Calculations with SCAN in VASP are made, one candidate after another, to find which of 16 films with (110) faces reaches an electron affinity of 4.449 eV within 0.100 eV. These calculations start from structures that had been relaxed with r2SCAN. The band gap of each candidate, known from earlier calculations, is listed in the table below.

| candidate | crystal structure | film | band gap (eV) |
|---|---|---|---|
| SiGeO4(110) | C222_1 | 15.0 Å | 4.9 |
| ZnSnAs2(110) | I-42d | 8.3 Å | 0.6 |
| AlP(110) | zinc blende | 17.4 Å | 1.5 |
| HgSe(110) | zinc blende | 17.4 Å | 0.2 |
| Si3Ge(110) | Pmma | 4.1 Å, H-capped | 2.9 |
| YN(110) | rock salt | 6.9 Å | 1.2 |
| ZnO(110) | rock salt | 15.1 Å | 0.5 |
| SrCl2(110) | fluorite | 17.1 Å | 5.3 |
| BaSe(110) | rock salt | 11.6 Å | 1.9 |
| Si2N2O(110) | Cmc2_1 | 18.9 Å | 4.3 |
| SiC(110) | zinc blende | 6.2 Å, H-capped | 2.9 |
| TlI(110) | CsCl type | 14.9 Å | 2.1 |
| Cd2Sn3O8(110) | C2/m | 10.9 Å | 1.4 |
| PaYO4(110) | I4_1/amd | 7.5 Å | 3.3 |
| ZrCoBi(110) | half-Heusler | 4.4 Å | 0.3 |
| SrTe(110) | rock salt | 11.9 Å | 1.8 |

Among films with (110) faces, a larger band gap has generally gone together with a smaller electron affinity in earlier results, and the search makes use of this.

For Si2N2O(110), the first candidate, the calculation yields 2.674 eV.

Since the value is too low, TlI(110) is calculated next, its band gap (2.1 eV) being smaller. The result is 3.725 eV.

Drawing a straight line through the last two points, one expects the target at a band gap of roughly 0.6 eV. ZnSnAs2(110), with 0.6 eV, lies nearest to this and yields 4.464 eV.

This crystal therefore meets the requirement, and the search ends.